## Finding a crystal with a set ionisation energy among films that contain arsenic

Which of these 13 films that contain arsenic has an ionisation energy of 5.282 eV, to within 0.050 eV? We work through them one at a time with LDA in GPAW. The table below lists the band gap of each candidate, taken from earlier calculations.

| candidate | crystal structure | film | band gap (eV) |
|---|---|---|---|
| Ga3AsP2(010) | Imm2 | 11.7 Å | 0.85 |
| CaBe2As2(11-20) | P-3m1 | 9.5 Å | 0.92 |
| ZnGeAs2(110) | I-42d | 4.0 Å | 0.96 |
| AlIn2As2P(010) | Cm | 8.2 Å | 1.16 |
| Al3AsP2(100) | Imm2 | 7.8 Å | 1.22 |
| GaIn2AsP2(010) | Imm2 | 6.1 Å | 0.36 |
| Ga2InAs3(100) | Imm2 | 8.1 Å | 0.94 |
| LiBeAs(001) | P4/nmm | 18.2 Å | 1.03 |
| Ga2BiAs(11-20) | R3m | 10.5 Å | 0.28 |
| Al2SbAs(11-20) | R3m | 18.7 Å | 0.50 |
| In3AsP2(110) | – | 12 Å, As at the surface | 0.90 |
| AlGaInAs3(11-20) | P3m1 | 4.1 Å | 1.60 |
| Al3GaSbAs3(010) | Cm | 8.1 Å | 0.89 |

Earlier results tell us that for films that contain arsenic, the ionisation energy is mostly higher when the band gap is larger. That guides the choice here.

The first candidate is ZnGeAs2(110). Its ionisation energy comes out as 5.536 eV.

To bring the value down we choose a smaller band gap: Ga3AsP2(010) has 0.85 eV and gives 5.316 eV.

This is close enough to the target of 5.282 eV, and the search ends with this crystal after two runs.